**Finding the share of Zn replaced by Mg that gives Zn4TeSe3 (Cm) a set effective electron mass**

The task: find the share of Zn replaced by Mg that gives Zn4TeSe3 (Cm) an effective electron mass of 0.190 mₑ, within 0.005 mₑ. We calculate with LDA in GPAW. Our data set gives results at 0, 37.5, 62.5, 75 and 100 % only.

The search starts at 0 %, with a result of 0.090 mₑ.

With the first run placed at the extreme end of the range and its result too low, the search could only move in one direction. 37.5 % was therefore tried next, giving 0.123 mₑ.

The direction is right, the step too short. At 62.5 % the result is 0.152 mₑ.

We draw a straight line through the last two results. It hits the target near 95 %. We run at 100 %, the closest setting, and get 0.188 mₑ.

That is close enough to 0.190 mₑ, and we stop here after four runs.